Which of the crystals that contain oxygen meets the mean nearest-neighbour distance requirement

We look for a crystal with a mean nearest-neighbour distance of 1.673 Å, within 0.020 Å, among 12 crystals that contain oxygen. Candidates are calculated one at a time with PBE, using SIESTA. The table below lists the mean atomic mass of each candidate, which is already known.

```
candidate    structure  mean atomic mass (u)
CsZr2InO6       P4/mmm                    53
KYTi2O6         P4/mmm                    32
HfTiO4           F-43m                    48
Na2IrO3           C2/m                    48
TaWO4          P-42_1m                    71
Si3SnO8             C2                    28
ScInO3            C2/m                    42
Zn4AsPH2O10         P1                    29
TaNbRu2O8         Immm                    50
PbZrO3            P4mm                    69
YNbO4             P2/c                    41
Ba2ZrTiO6       P4/mmm                    51
```

For crystals that contain oxygen, earlier results indicate that the mean nearest-neighbour distance is mostly larger where the mean atomic mass is higher. The choice of candidates follows this trend.

We start with TaWO4, which gives 2.010 Å.

This is too high, so the next candidate has a lower mean atomic mass: HfTiO4, whose mean atomic mass is 48 u. It gives 1.840 Å.

The result is above the target. We therefore move to a crystal with a lower mean atomic mass, namely YNbO4 (41 u), which gives 1.984 Å.

With YNbO4, the value moved away from the target despite the rule of thumb, so the mean atomic mass is not the whole story. The search carries on from here. Since the value is too high, the next choice is Si3SnO8, with a lower mean atomic mass of 28 u. The result is 1.675 Å.

The result lies within the tolerance, which makes this the crystal the search set out to find.